**Biaxial strain in the (11-20) plane needed for a given maximum zone-centre phonon frequency without LO shift in MgZnCdO3 (P3m1)**

At what biaxial strain in the (11-20) plane does the maximum zone-centre phonon frequency without LO shift of MgZnCdO3 (P3m1) come to 541.99 cm⁻¹, within a tolerance of 1.00 cm⁻¹? Calculations with PBEsol in VASP are used to find out. For this question the available runs cover -2, -1, 0, +1 and +2 % only.

Starting at 0 %, the calculation gives 525.05 cm⁻¹. The result is below what is sought. To learn which way the setting should change, a second calculation is done at +2 %, which gives 511.66 cm⁻¹.

A linear estimate from the last two results puts the target near -2.5 %, so the next run is at -2 %, the closest setting available, and gives 541.36 cm⁻¹. At -2 % the calculation gives 541.36 cm⁻¹, which is close enough to 541.99 cm⁻¹. In all, three runs were needed.

The following table gathers all of these runs in the order in which they were carried out.

```
strain (%)  max. phonon at Γ, no LO shift (cm⁻¹)
0                                         525.05
2                                         511.66
-2                                        541.36
```